### Search for the pressure that gives Zr3HfO8 (Cmmm) a target lattice parameter b

The question is at which pressure the lattice parameter b of Zr3HfO8 (Cmmm) reaches 10.058 Å, within 0.004 Å. Calculations with PBEsol in VASP answer it. Runs are possible only at the following settings: 0, 2, 4 and 6 GPa.

The search starts at 2 GPa. The result is 10.085 Å. Status: the value is too high. Known relation: pressure usually shortens the lattice parameters. Next setting: 4 GPa. Result: 10.061 Å. This lies within the tolerance. The search ends after two runs.